The question is which of 8 films that contain nitrogen reaches an ionisation energy of 5.087 eV, to within 0.080 eV. Each candidate is calculated in turn using PBEsol in VASP. The table below lists the band gap of every candidate, taken from earlier calculations.

\begin{tabular}{lrrr}
\hline
candidate & crystal structure & film & band gap (eV) \\
\hline
ScGaN2(11-20) & R-3m & 6.2 Å & 1.08 \\
Ti2N2O(110) & Cmc2\_1 & 20.5 Å & 2.07 \\
Sc4AlInN6(010) & C2/m & 9.4 Å & 0.93 \\
YScN2(010) & C2/m & 8.3 Å & 0.27 \\
Al2GaN3(11-20) & P3m1 & 9.4 Å & 2.22 \\
Al4PN3(11-20) & P3m1 & 4.9 Å & 1.40 \\
AlGaInN3(010) & Cm & 9.7 Å & 1.19 \\
Sc4AlN5(110) & I4/m & 14.7 Å & 0.46 \\
\hline
\end{tabular}

Earlier results for films that contain nitrogen show that those with a larger band gap mostly have a higher ionisation energy. This was used to guide the choice of the next candidate. For the first candidate, Sc4AlN5(110), the result is 3.508 eV. The value lies below the target. The next candidate, Al4PN3(11-20), has a larger band gap of 1.40 eV and gives 5.114 eV. This crystal is therefore the one the search was looking for.